Energy above the bulk screening across sheets that contain zirconium

The task is to find which of 14 sheets that contain zirconium has an energy above the bulk of 0.449 J/m², within 0.010 J/m². Single-candidate runs with MACE-MPA-0+D3(BJ) in MACE 0.3.16 are used. Table: mean nearest-neighbour distance of the candidates, from earlier calculations.

```
candidate,form,mean nearest-neighbour distance (Å)
ZrSe2,2 layers,2.6935
ZrHf4S10,2 layers,2.5362
Zr2Se3S,single layer,2.6317
ZrPbS2F2,single layer,2.4642
ZrHf3Se8,single layer,2.6805
ZrHf2TiBr4N4,single layer,2.2831
Zr3HfSe8,3 layers,2.6775
ZrBrN,single layer,2.3634
ZrS2,2 layers,2.5623
ZrHfN2Cl2,single layer,2.3353
ZrTiI2N2,2 layers,2.3419
ZrHf2Ti2S10,single layer,2.4637
ZrHf2TiS8,2 layers,2.4943
CeZrS2O2,single layer,2.3705
```

For sheets that contain zirconium, earlier results indicate that the energy above the bulk is mostly higher when the mean nearest-neighbour distance is larger. This is used to select candidates.

First, ZrHf2Ti2S10 is calculated, giving 0.405 J/m².

The result is too low. ZrHf2TiS8, with a larger mean nearest-neighbour distance of 2.4943 Å, follows and gives 0.403 J/m².

For ZrHf2TiS8 the value departs from the target despite its mean nearest-neighbour distance. Factors other than mean nearest-neighbour distance play a role, and the search goes on. Since the result falls short of the target, the search turns to ZrHf4S10, whose mean nearest-neighbour distance is larger, at 2.5362 Å. Its result is 0.382 J/m².

The rule fails for ZrHf4S10, whose result is further from the target. The mean nearest-neighbour distance is not all that counts. Since the result falls short of the target, the search turns to ZrS2, whose mean nearest-neighbour distance is larger, at 2.5623 Å. Its result is 0.412 J/m².

The straight line through the two latest results reaches the target near a mean nearest-neighbour distance of 2.5945 Å. The nearest candidate left is Zr2Se3S, at 2.6317 Å, which gives 0.435 J/m².

By a linear estimate, the target corresponds to a mean nearest-neighbour distance of roughly 2.6739 Å. Of those left, Zr3HfSe8, at 2.6775 Å, is the closest and yields 0.450 J/m².

This meets the target within the tolerance, and the search among the crystals ends here.